The task is to find, among 11 crystals of four elements, a crystal whose band gap is 6.44 eV, allowing a deviation of 0.20 eV. We calculate the candidates one after another with PBE+D3(BJ) in SIESTA 5.4.2. The crystal structures used here had previously been relaxed with PBEsol.

The table below gives the mean atomic mass of each candidate, which is known in advance.

```
candidate          mean atomic mass (u)
La2AlGaO6 (I4/m)                   47.1
Si2GeSnO8 (Pm)                     31.3
CdHg4Te4Se (R3m)                  150.4
MgZnGe2O6 (R3)                     33.1
In4Sb2AsP (R3m)                   101.1
Al2Ga4P3N3 (P3m1)                  39.0
Cs2RbInF6 (Fm-3m)                  58.0
NaAgB2Se4 (I422)                   58.5
MgAl4CdS8 (F-43m)                  35.8
RbCOF3 (P2_1/c)                    28.4
AlGaInAs3 (Cm)                     72.7
```

For crystals of four elements, earlier results suggest a simple rule: where the mean atomic mass is higher, the band gap is mostly smaller. We let this rule guide the search.

Our starting candidate is CdHg4Te4Se, whose band gap is found to be 0.00 eV.

This is too low, so we next choose a crystal with a lower mean atomic mass: La2AlGaO6, whose mean atomic mass is 47.1 u. It gives 3.54 eV.

Because this is too low, the next run is for RbCOF3, a crystal with a lower mean atomic mass (28.4 u). It yields 6.45 eV.

This crystal meets the target within the tolerance, which concludes the search.